The task is to find a crystal with an elastic constant C11 of 45 GPa, within 6 GPa, among 8 crystals with the Heusler structure. Calculations run one by one with LDA in SIESTA 5.4.2.

Known volumes per atom from earlier calculations, listed by candidate:

```
candidate  volume per atom (Å³)
Ga2RhRu                  13.147
Li2CdPb                  18.155
NaLi2Pb                  19.928
LiGa2Ni                  11.971
LiGa2Ru                  13.136
Li2InPb                  19.372
NiAg2Sn                  15.939
TiAlCu2                  12.822
```

Guide for this search: among crystals with the Heusler structure, those with a larger volume per atom mostly have a lower elastic constant C11. This comes from earlier results. The first candidate is Li2InPb. Its elastic constant C11 comes out as 56 GPa. That is too high. Next comes a crystal with a larger volume per atom: NaLi2Pb, at 19.928 Å³. It gives 42 GPa. This is the crystal the search was for. The search ends.